# InB2SbN2 (P3m1): the pressure that gives the wanted lattice parameter a

The pressure at which the lattice parameter a of InB2SbN2 (P3m1) reaches 2.7728 Å, within 0.0010 Å, is sought by calculations with rev-vdW-DF2 in VASP. No settings other than 0, 1.5, 3 and 6 GPa were considered in the runs.

The first calculation, at 0 GPa, results in 2.8015 Å. It is known that pressure usually shortens the lattice parameters. As the current value is too high, 3 GPa is run next and gives 2.7867 Å. Linear estimation from the last two results gives about 5.8 GPa. At 6 GPa, the nearest setting available, 2.7735 Å is obtained. The target of 2.7728 Å is met within the tolerance, and the search is stopped.